The goal is an ionisation energy of 5.608 eV, within 0.010 eV, for HfPt3Se8 (single layer). The setting to adjust is the biaxial strain in its plane, and each run uses optB86b-vdW in VASP 6.6.1. Before these calculations, the structures had been relaxed with another method, PBEsol. Runs can only be set up at the following settings: 0, +0.8, +1.6 and +2.4 %.

The first run, at 0 %, gives 5.374 eV. Since the starting setting was an extreme one and its result came out too low, the search can only move in one direction. Trying +1.6 % gives 5.529 eV. A straight line through the last two runs reaches the target at about +2.42 %. The nearest available setting is +2.4 %, which gives 5.602 eV. That is close enough to 5.608 eV to lie within the tolerance, so the search stops after three runs.